# Finding the biaxial strain in the (111) plane that gives BP (zinc blende) a chosen minimum direct gap

For BP (zinc blende), we look for the biaxial strain in the (111) plane that gives a minimum direct gap of 4.51 eV (within 0.05 eV). Calculations with PBE0 in Quantum ESPRESSO 7.5 will tell us. A note on structures. These were relaxed with PBEsol before the calculations here. We can only run the calculation at a fixed set of settings. These are -4.5, -3, -1.5 and 0 %.

We begin with a run at 0 %. It returns 5.05 eV. The first run sat at the edge of the available settings. Its result was too high, so every remaining candidate lies on one side. We try -1.5 % and get 4.80 eV.

A linear estimate gives about -3.2 %. We pick -3 %, the closest available setting. The run gives 4.49 eV. This is close enough to the target of 4.51 eV. We stop here.